Finding the shear strain between [001] and [100] that gives WMoN2 (Pmm2) a wanted mean nearest-neighbour distance

Here we search for the shear strain between [001] and [100] that gives WMoN2 (Pmm2) a mean nearest-neighbour distance of 2.158 Å, within 0.001 Å, using PBEsol in VASP. Only the settings 0, +1.5, +3 and +4.5 % are available for runs.

We start at 0 % and get 2.161 Å. The first result, taken at an end of the range, was too high. That leaves settings on one side only, so we go on with +3 %, which yields 2.155 Å. Draw a straight line through the last two results: it hits the target near +1.5 %. The nearest setting we can use is +1.5 %, and it gives 2.158 Å. That is close enough to 2.158 Å, so we stop.